The question is which of 15 crystals of space group P-43m has a band gap of 0.64 eV, within 0.10 eV. The band gap is calculated for one candidate at a time with PBEsol in ABINIT.

The following table shows the volume per atom for each candidate. The values come from earlier calculations.

```
candidate    volume per atom (Å³)
Al3BP4                      17.98
Al4Sb3As                    27.52
ScB3N4                       7.73
MgZn3O4                     11.76
Al4SbAs3                    24.39
In4Sb3As                    32.99
In4Sb3N                     28.74
Zr4CoIr3Sb4                 20.16
Al4AsN3                     13.06
In4AsN3                     18.19
Na3Li5O4                    10.49
Ga4AsN3                     13.85
Mg4AgAu3Sb4                 22.49
Mg4AgPd3Sb4                 21.04
Ti3SiC4                     12.28
```

The choice of candidate follows a rule for crystals of space group P-43m. In earlier results, a larger volume per atom mostly came with a smaller band gap. For In4AsN3, the first candidate, the band gap is 0.00 eV. The value is too low. The search moves to a smaller volume per atom. For Ga4AsN3, with 13.85 Å³, the result is 0.00 eV. The target is higher. Hence Na3Li5O4 is tried, whose volume per atom is smaller at 10.49 Å³. Its value is 3.42 eV. The last two results, joined by a straight line, suggest a volume per atom of about 13.22 Å³. Among those left, Al4AsN3 (13.06 Å³) is closest, and it gives 0.00 eV. The linear estimate from the last two results is a volume per atom of roughly 12.58 Å³. Ti3SiC4, with 12.28 Å³, is the closest of those left, and its result is 0.62 eV. This result meets the target of 0.64 eV. The search ends with this crystal.